## Finding the strain along [100] under uniaxial stress at which AlGa3AsP3 (Amm2) has a desired uniaxial stress

Calculations with PBE in VASP 6.6.1 were used to locate the strain along [100] under uniaxial stress at which the uniaxial stress of AlGa3AsP3 (Amm2) came to −1.419 GPa, within 0.300 GPa. Only the settings -2.4, -1.2, +1.2 and +2.4 % were available for the calculations.

A first calculation was performed at −2.4 % and yielded −3.125 GPa.

Because more stretching needs more tensile stress and the last result was too low, the search proceeded to +1.2 %. This run gave 1.438 GPa.

A linear estimate based on the last two runs gave about −1.1 %, and the next calculation was made at the nearest setting, −1.2 %. It gave −1.523 GPa.

The result was accordingly accepted as matching the target of −1.419 GPa, and the search was stopped.

The runs were performed in the sequence given in the following table.

```
strain (%)  uniaxial stress (GPa)
−2.4                       −3.125
1.2                         1.438
−1.2                       −1.523
```